### Cd3Se2S (R3): biaxial strain in the (0001) plane required for a given density

The biaxial strain in the (0001) plane at which the density of Cd3Se2S (R3) equals 5.209 g/cm³, to within 0.008 g/cm³, is found by calculations in VASP with r2SCAN. Admissible settings: 0, +1, +2 and +3 %. No intermediate values can be computed.

The first run, at 0 %, gives 5.263 g/cm³.

The current result is too high. It is known that stretching a crystal usually lowers its density. The search therefore moves to +2 %, which yields 5.155 g/cm³.

Fitting a straight line to the last two runs gives roughly +1.0 %. The closest setting is +1 %, where the value is 5.208 g/cm³.

The result lies within the tolerance, and the search stops here, after three runs.